# A screen of crystals of space group R3 for a given minimum direct gap

We search among 12 crystals of space group R3 for one with a minimum direct gap of 3.7 eV. A difference of 0.1 eV is allowed. Each candidate is calculated in turn with LDA in Quantum ESPRESSO. The atomic positions and cells had been relaxed with PBE before these runs. The mean atomic mass is already known for every candidate. The table lists it.

| candidate | mean atomic mass (u) |
|---|---|
| Na3VH6O7 | 14.0 |
| Al2GaInO6 | 33.5 |
| Na3AsH6O7 | 15.4 |
| Na3PH6O7 | 12.8 |
| Na3TaH6O7 | 21.6 |
| Ga5InN6 | 45.6 |
| Na3NbH6O7 | 16.5 |
| ScIn3O6 | 48.5 |
| Mg2TiSiO6 | 22.1 |
| MgCdSn2O6 | 47.0 |
| Na2TaNbO6 | 41.6 |
| Ga6AsP5 | 54.0 |

Among crystals of space group R3, a higher mean atomic mass mostly goes with a smaller minimum direct gap. Earlier results show this. It guides our choice.

The search begins with Na3PH6O7, which gives 4.5 eV. The value is above the target. Next comes Mg2TiSiO6, whose mean atomic mass is higher at 22.1 u. The result is 3.4 eV. A linear estimate through the two most recent results gives a mean atomic mass of about 19.6 u. Of the candidates still available, Na3TaH6O7 lies nearest at 21.6 u, and its result is 4.4 eV. The search is over, and it found nothing. By the results and the search rule, the mean atomic mass of the wanted crystal should be between 21.6 u and 22.1 u. No untried candidate has a value there. The best result was that of Mg2TiSiO6, which gave 3.4 eV.